To determine the strain along [001] under uniaxial stress at which C (diamond) attains a mean nearest-neighbour distance of 1.5468 Å, within 0.0010 Å, a series of PBEsol calculations was carried out in Quantum ESPRESSO 7.5. Only the settings 0, +1.5, +3 and +4.5 % can be examined, as the runs are restricted to these values.

The search begins at +4.5 %, where the value is 1.5598 Å. It is known that stretching a crystal usually moves its atoms apart. As the result so far was too high, the search continued with +3 %, yielding 1.5530 Å. According to a linear estimate from the last two runs, the target lies near +1.6 %. At +1.5 %, the nearest setting available, the calculation yields 1.5465 Å. This lies within the tolerance, and the search ended there.

All runs mentioned in the preceding account are summarized below in their original order.

```
strain (%)  mean nearest-neighbour distance (Å)
4.5                                      1.5598
3                                        1.5530
1.5                                      1.5465
```